For NiPtSn2 (Pnnm), we look for the thickness of a film with (010) faces that brings the mean nearest-neighbour distance to 2.6329 Å, within 0.0020 Å. Each setting is calculated with SevenNet-l3i5, using SevenNet. The calculations are limited to 3.5, 7.1, 10.6 and 14.2 Å, and no other settings are possible.

At 3.5 Å the result is 2.6027 Å.

Next run: 7.1 Å, which gives 2.6171 Å. It was chosen because the first run used a setting at one end of the range and gave too low a value, so all remaining candidates lie on one side.

The direction was right but the step too small. A run at 10.6 Å gives 2.6282 Å.

The value came closer but is still short of the target, so we continue to 14.2 Å and get 2.6336 Å.

Since this lies within the tolerance, the setting is accepted and the search ends.